Among 9 crystals of three elements, the workflow seeks one with a Debye temperature within 20 K of 179 K, calculating the Debye temperature with PET-OMat-S in UPET for one candidate at a time.

From earlier calculations, the candidates have the following values of mean nearest-neighbour distance:

| candidate | mean nearest-neighbour distance (Å) |
|---|---|
| Cr3GaN (Pm-3m) | 2.072 |
| Sc3Ga5N8 (P3m1) | 1.996 |
| Al5B2N7 (R3m) | 1.754 |
| MgAgSn (half-Heusler) | 2.839 |
| FeCoB (Ima2) | 2.129 |
| Sc2AlN3 (C2/c) | 2.139 |
| Al6InSb7 (R3m) | 2.705 |
| HfVO4 (P2_1/c) | 1.970 |
| Ag3PbP7 (P2_1/m) | 2.333 |

Among crystals of three elements, earlier results show that a larger mean nearest-neighbour distance mostly goes with a lower Debye temperature. This guides the choice of candidates.

Run 1: Al5B2N7, giving 880 K. The result lies above the target, so the search moves to a larger mean nearest-neighbour distance. MgAgSn, at 2.839 Å, gives 191 K. The search stops here, since this crystal matches 179 K.